Number of layers as a control parameter for the ionisation energy of HgI2 (P4_2/nmc)

The question addressed here is at which number of layers the ionisation energy of HgI2 (P4_2/nmc) reaches 6.295 eV, within 0.004 eV. It is answered by r2SCAN+D3(BJ) calculations in VASP. Runs can be performed at 1, 2, 3 and 5 layers and at no other settings.

The initial run is made at 1 layer and yields 6.423 eV. The search began at an extreme of the available settings. The value obtained there was too high, which leaves only settings on one side. Of these, 2 layers is taken next and gives 6.295 eV. The target, 6.295 eV, is thus reached within the tolerance after two runs.